# Screening crystals of space group Amm2 for band gap

Calculations with PBE+D3(BJ) in GPAW 26.7.0, carried out for one candidate at a time, are used to find which of 12 crystals of space group Amm2 has a band gap of 2.27 eV within 0.10 eV.

The formation energy of every candidate is known from earlier calculations and is given in the following table.

```json
[
  {"candidate": "AlB7N8", "formation energy (eV/atom)": -1.0623},
  {"candidate": "InB5P6", "formation energy (eV/atom)": 0.2884},
  {"candidate": "MgZn3S4", "formation energy (eV/atom)": -1.0321},
  {"candidate": "ScB5N6", "formation energy (eV/atom)": -0.7954},
  {"candidate": "AlGa3Sb2P2", "formation energy (eV/atom)": -0.2100},
  {"candidate": "MoGeN2F4", "formation energy (eV/atom)": -1.4401},
  {"candidate": "Mn4TeSe3", "formation energy (eV/atom)": -0.2356},
  {"candidate": "Al3B3Sb2N4", "formation energy (eV/atom)": -0.0625},
  {"candidate": "Fe4Te3S", "formation energy (eV/atom)": -0.1501},
  {"candidate": "MgCd3S4", "formation energy (eV/atom)": -0.9008},
  {"candidate": "MgHg3S4", "formation energy (eV/atom)": -0.5580},
  {"candidate": "MoSiN2F4", "formation energy (eV/atom)": -1.8176}
]
```

The choice of candidates rests on a trend seen in earlier results for crystals of space group Amm2, where a higher formation energy mostly comes with a smaller band gap. The search begins with ScB5N6, whose band gap comes out as 1.04 eV. This is too low, so a crystal with a lower formation energy is taken next: MoGeN2F4, whose formation energy is -1.4401 eV/atom. It gives 2.62 eV. A linear estimate from the last two results puts the target near a formation energy of -1.2973 eV/atom. The nearest remaining candidate is AlB7N8, at -1.0623 eV/atom, which yields 2.21 eV. The result matches the target of 2.27 eV within the tolerance, so this is the crystal that was looked for.